This section describes a search for the strain along [11-20] under uniaxial stress that brings the volume per atom of GaN (wurtzite) to 11.85 Å³, with a tolerance of 0.01 Å³. All runs use PET-OMat-S in UPET 0.3.1. No setting other than 0, +0.5, +1 and +1.5 % can be used in a run.

At 0 %, a value of 11.75 Å³ is obtained in the first run. Because stretching a crystal usually gives it more volume and the current value is too low, +0.5 % is chosen for the next run. It yields 11.79 Å³. Since the last change brought the value closer but not yet to the target, a run at +1 %, beyond the previous setting, is carried out and yields 11.82 Å³. From a linear estimate based on the last two results, the target is expected near +1.50 %. The closest setting that can be used is +1.5 %, where 11.85 Å³ is obtained. The target is thereby met within the tolerance, so no further runs are made.